### Selecting one of the films with (100) faces by its work function

The aim was to find, among 9 films with (100) faces, a crystal whose work function is 4.30 eV to within 0.03 eV. Each candidate was calculated separately using optB88-vdW in SIESTA. For each candidate, the mean nearest-neighbour distance from earlier calculations is as follows.

| candidate | crystal structure | film | mean nearest-neighbour distance (Å) |
|---|---|---|---|
| InAg3(100) | I4/mmm | 8.4 Å | 2.94 |
| TiVNiGe(100) | Pmn2_1 | 4.2 Å | 2.39 |
| CdAg2(100) | Immm | 9.1 Å | 2.91 |
| CuAgO(100) | P4_322 | 8.8 Å | 1.94 |
| Ni2SiGe(100) | Pmn2_1 | 10.2 Å | 2.31 |
| SnSb(100) | I-4m2 | 9.1 Å | 3.06 |
| NiSi(100) | Pnma | 10.3 Å | 2.30 |
| IrTe2(100) | C2/m | 10.1 Å | 2.65 |
| TiMoSi2(100) | P2_1/m | 9.7 Å | 2.53 |

For films with (100) faces, previous results indicate that the mean nearest-neighbour distance and the work function tend to move in opposite directions: where the mean nearest-neighbour distance is larger, the work function is mostly smaller. This informs the order of candidates.

Starting with NiSi(100), the result is 4.79 eV.

Since the result is above the target, I chose a crystal with a larger mean nearest-neighbour distance, namely IrTe2(100) (2.65 Å), which gave 4.90 eV.

This result for IrTe2(100) runs against the expected trend, so the mean nearest-neighbour distance cannot be relied on entirely. Since the result is above the target, I chose a crystal with a larger mean nearest-neighbour distance, namely SnSb(100) (3.06 Å), which gave 4.32 eV.

That matches the target of 4.30 eV, so this crystal is the one looked for.